# Finding the share of In replaced by Ga that gives In4SbAs2P (Pmm2) the wanted lattice parameter c

We want the share of In replaced by Ga at which In4SbAs2P (Pmm2) has a lattice parameter c of 6.11 Å, give or take 0.02 Å. I used MACE-MPA-0 in MACE 0.3.16 to find it. The runs are limited to 0, 25, 50, 75 and 100 %.

I started at 100 %. That gives 5.79 Å. Since the first run already used a setting at the end of the range, there was nowhere to go but back. Its value had been too low. I moved to 50 %. That run gives 6.06 Å. The last step helped, but not enough. 25 %, further along, gives 6.12 Å. That result meets the target within the tolerance. No further runs are needed. For exactly 6.11 Å, interpolation between the runs gives about 29.2 %.